The task: find the pressure at which YInPt2P (P4/nmm) has a volume per atom of 17.47 Å³, within 0.08 Å³. We calculate with PBEsol in VASP. The answer has to come from a fixed set of settings, because runs are possible only at 0, 5, 10 and 15 GPa.

The first run, at 10 GPa, gives 17.93 Å³.

The last value is too high, and pressure lowers the volume per atom. So we step to 15 GPa, where the calculation returns 17.47 Å³. That value lies close enough to the target, 17.47 Å³, and we stop after two runs.